Task: find the biaxial strain in the (001) plane that brings the in-plane stress of ZnSe (zinc blende) to 1.6 GPa (tolerance 0.2 GPa). Method: PBEsol, program: VASP. The set of settings for which results can be obtained is limited to -2, -1, +1 and +2 %.

A first calculation at −2 % returns −1.7 GPa.

The current result is too low. It is known that more stretching needs more tensile stress. The search therefore moves to +1 %, which yields 0.8 GPa.

Fitting a straight line to the last two runs gives roughly +2.0 %. The closest setting is +2 %, where the value is 1.5 GPa.

The tolerance is met, so no further run is needed.